**Finding which of the films that contain tellurium reach a wanted work function**

The question is which of 13 films that contain tellurium has a work function within 0.03 eV of 4.80 eV. Calculations with r2SCAN in VASP are made for one candidate after another. For each candidate, the mean nearest-neighbour distance is available from earlier calculations. The table that follows gives these values.

```
candidate          crystal structure    film  mean nearest-neighbour distance (Å)
PdTeSe(11-20)                   P3m1   7.9 Å                               2.5777
SnTe(110)                  rock salt  11.3 Å                               3.0644
ReTeS(001)                     F-43m  15.0 Å                               2.4752
ZnCuTe2(11-20)                  P3m1   8.3 Å                               2.5314
FePdTe2(10-10)                 P-3m1  10.3 Å                               2.7273
Ge2Sb2Te5(010)                    Cm   9.0 Å                               2.7869
SnPb2Te2Se(11-20)              P-3m1   6.6 Å                               3.0394
ReTe2(001)                      Pa-3   6.5 Å                               2.6943
GaInTe2(11-20)                  R-3m   8.5 Å                               2.8002
In2TeSe(11-20)                  R-3m   8.5 Å                               2.8687
RhTe2(001)                      Pa-3  12.9 Å                               2.6353
PdTe(10-10)                NiAs type  10.8 Å                               2.7586
GaIn2Te3(100)                   C2/m  12.8 Å                               2.9048
```

Earlier results for films that contain tellurium show that those with a larger mean nearest-neighbour distance mostly have a smaller work function. This guides the choice of candidates.

Beginning with PdTe(10-10), the calculated work function is 4.90 eV.

Since the result lies above the target, a crystal with a larger mean nearest-neighbour distance is taken next: GaInTe2(11-20), at 2.8002 Å, which gives 4.73 eV.

A straight line through the last two results puts the target at a mean nearest-neighbour distance of about 2.7831 Å. Of the crystals left, Ge2Sb2Te5(010) comes nearest (2.7869 Å) and gives 4.77 eV.

This crystal is therefore the one that was sought.